Calculations with PBE in GPAW 26.7.0 are used to track down the share of Cd replaced by Zn at which the maximum atomic spin moment of MnCdTe2 (P312) comes to 3.984 μB, allowing a margin of 0.004 μB. Runs are available at 0, 33.3, 66.7 and 100 % and at no other settings.

At 66.7 %, the opening run comes out at 3.990 μB.

Too high, then. With just one result there is no telling which way to turn, so the search tries 100 % next and obtains 3.981 μB.

The result sits close enough to the target to count as a hit, and the search finishes after two runs.